## Which value of the biaxial strain in the (001) plane gives La2Ti2O7 (Cmc2_1) the required minimum direct gap

In this exercise we ask at which biaxial strain in the (001) plane the minimum direct gap of La2Ti2O7 (Cmc2_1) reaches 2.50 eV, within 0.02 eV. We answer it with PBEsol calculations in the unnamed plane-wave code. Keep in mind that results can be obtained for 0, +1, +2 and +3 % only, so those are the settings we can check.

As a starting point we take +1 %, which gives 2.79 eV. Since the result is too high and one point says nothing about the trend, we also try +3 %. This gives 2.49 eV. That is close enough to the target of 2.50 eV, and we can stop. An interpolation between the runs shows that exactly 2.50 eV would come at about +2.93 %.